## Screening crystals that contain tin for a target effective electron mass

We search 11 crystals that contain tin for a crystal with an effective electron mass of 0.24 mₑ, accepting deviations up to 0.01 mₑ. Each candidate is calculated separately with PBE+D3 in CP2K. As a preliminary step, the crystal structures had been relaxed with PBEsol, and these structures were then used unchanged. The table below gives, for each candidate, the minimum direct gap obtained in earlier calculations.

```
candidate,structure,minimum direct gap (eV)
SnSiO4,C222_1,3.084
SiSnC2,P6_3mc,2.900
SnTeO4,Cmmm,1.766
Zn4Si2GeSnN8,P1,2.058
Mg2SiSnN4,I-4,2.660
SnO2,rutile,0.913
Si3SnO8,R3m,3.177
SiGe2SnO8,Pm,1.611
Sn2SeS3,Ima2,0.773
Cd4Si2GeSnN8,P1,1.256
KLaSn2O6,P4/mmm,1.757
```

In earlier results for crystals that contain tin, those with a larger minimum direct gap have mostly shown a larger effective electron mass too, and the selection of candidates relies on this.

As the first candidate we take Cd4Si2GeSnN8. Its effective electron mass comes out at 0.19 mₑ.

The result is below the target, so we continue with SiGe2SnO8, a candidate with a larger minimum direct gap (1.611 eV), and obtain 0.24 mₑ.

This crystal thus meets the target within the tolerance, which concludes the search after two runs.